Among 12 films with (001) faces that contain tungsten, one with a surface energy within 0.100 J/m² of 4.229 J/m² is sought. Calculations with PET-OMAD-S in UPET are run for one candidate at a time. Each candidate's mean nearest-neighbour distance comes from earlier calculations and is shown in the following table.

| candidate | crystal structure | film | mean nearest-neighbour distance (Å) |
|---|---|---|---|
| CaWO4(001) | I4_1/a | 11.5 Å | 1.889 |
| W(001) | bcc | 20.7 Å | 2.695 |
| W2C(001) | Pbcn | 10.4 Å | 2.081 |
| WSi2(001) | I4/mmm | 3.9 Å | 2.563 |
| WMo6(001) | C2/m | 5.2 Å | 2.521 |
| MgWO4(001) | P2/c | 10.0 Å | 1.844 |
| Ta2WSi6(001) | C222 | 13.1 Å | 2.544 |
| W2MoSi6(001) | Fmmm | 13.6 Å | 2.539 |
| WPbO4(001) | I4_1/a | 6.1 Å | 1.910 |
| VW2(001) | Fmmm | 19.5 Å | 2.598 |
| HfWO4(001) | P2_1 | 10.3 Å | 2.000 |
| NbW2Si6(001) | Fmmm | 13.7 Å | 2.577 |

Within films with (001) faces that contain tungsten, earlier results point to a higher surface energy for those with a larger mean nearest-neighbour distance, in most cases. This serves as a guide in the search. First in line is WPbO4(001), with a surface energy of 0.248 J/m². Too low. The search turns to W(001), whose mean nearest-neighbour distance of 2.695 Å is larger, and finds 4.290 J/m². This is the crystal that was looked for, so the search ends here.